# Using biaxial strain in the (0001) plane to adjust the minimum direct gap of AlGaIn2O6 (R3)

Calculations with HSE06@PBE in GPAW are used to answer one question: at which biaxial strain in the (0001) plane does AlGaIn2O6 (R3) reach a minimum direct gap of 4.12 eV, within 0.02 eV? These results rest on structures relaxed with PBEsol, which is another method than the one used here. The available settings are limited to -4.5, -3, -1.5 and 0 %. Other settings cannot be computed.

We start at 0 %. The result is 3.79 eV. The opening run, at one extreme of the settings, fell short of the target. Because of this, only settings on one side are left. We try −3 % next and obtain 4.05 eV. Drawing a straight line through the last two results, we expect the target near −3.8 %. We run at −4.5 %, the closest setting available, and obtain 4.12 eV. The result lies within the tolerance, so no further runs are needed.